Searching crystals that contain phosphorus for a wanted band gap

The task was to find a crystal with a band gap of 1.85 eV, within 0.05 eV, among 12 crystals that contain phosphorus. Calculations used LDA in FLEUR MaX-R8.1, one crystal after another. The geometries came from an earlier relaxation with r2SCAN. Each candidate came with a known mean atomic mass, shown below.

```
candidate,mean atomic mass (u)
InP2BrO4 (P4/mmm),40.1
GaInP2 (P3m1),61.6
Al4As3P (Amm2),45.5
InP (wurtzite),72.9
TaWMoP3 (R3),92.3
MgGeP2 (I-42d),39.7
CdSiP2 (I-42d),50.6
Y3AlP4 (Pm-3m),52.2
CuPN2 (I-42d),30.6
SiPbP2 (I-42d),74.3
Al3In2As3P2 (R3m),59.7
GaIn3As3P (Pmm2),83.7
```

The choice followed earlier results for crystals that contain phosphorus. In these, the band gap was mostly smaller where the mean atomic mass was higher.

Al4As3P was calculated first. The band gap was 1.21 eV. This was too low. We picked CuPN2, with a lower mean atomic mass of 30.6 u. The result was 1.83 eV. This was the crystal we were looking for. The search stopped.